# Searching crystals that contain gallium for a given band gap

We have 11 crystals that contain gallium and want the one whose band gap is 0.951 eV, give or take 0.100 eV. Using LDA in SIESTA, we compute the band gap candidate by candidate. The mean atomic mass is already known for every candidate, as listed below.

| candidate | structure | mean atomic mass (u) |
|---|---|---|
| Ga5SbAs2P2 | R3m | 68.2 |
| GaAuTe2 | P-6m2 | 130.5 |
| Ga3SbP2 | I-4m2 | 65.5 |
| Ga2In4Sb3As3 | P-4m2 | 99.1 |
| Ga2O3 | C2/m | 37.5 |
| AlGa5PN5 | P3m1 | 39.7 |
| AlGa2N3 | P3m1 | 34.7 |
| AlGaO3 | R3c | 28.9 |
| Sc2GaInN4 | P2/m | 41.3 |
| GaIn2Se3 | P1 | 89.4 |
| GaAuS2 | P-6m2 | 82.7 |

We can use a trend from earlier results. For crystals that contain gallium, the band gap is mostly smaller where the mean atomic mass is higher. Our first calculation, for GaAuTe2, gives 0.000 eV. Too low, so we move to a lower mean atomic mass and try Ga2In4Sb3As3 (99.1 u), which gives 0.000 eV. Since the result is below the target, we pick GaAuS2, with a lower mean atomic mass of 82.7 u. Result: 0.000 eV. That is too low, so next we take a crystal with a lower mean atomic mass: Ga3SbP2, whose mean atomic mass is 65.5 u. It gives 0.503 eV. Drawing a straight line through the two latest results, we expect the target near a mean atomic mass of 50.2 u. We take Sc2GaInN4 (41.3 u) and get 1.508 eV. Let's close this search. Our rule and the runs so far tell us the right crystal should sit between 41.3 u and 65.5 u in mean atomic mass. There is no remaining candidate in that interval. Of everything we computed, Ga3SbP2 came closest, with 0.503 eV.